This study seeks the biaxial strain in the (001) plane that brings the density of ZnSn2O3 (C2/m) to 5.97 g/cm³, within 0.02 g/cm³, by means of r2SCAN calculations with VASP 6.6.1. The available runs are restricted to settings of 0, +1, +2 and +3 %.

The first run, at +3 %, gives 5.66 g/cm³. The current value is too low. As stretching a crystal usually lowers its density, the appropriate next setting is +2 %, for which the calculation returned 5.76 g/cm³. The straight line through the preceding two runs meets the target at roughly −0.1 %. At the nearest available setting, 0 %, the result is 5.98 g/cm³. The result agrees with the target of 5.97 g/cm³ within the tolerance, which concludes the search.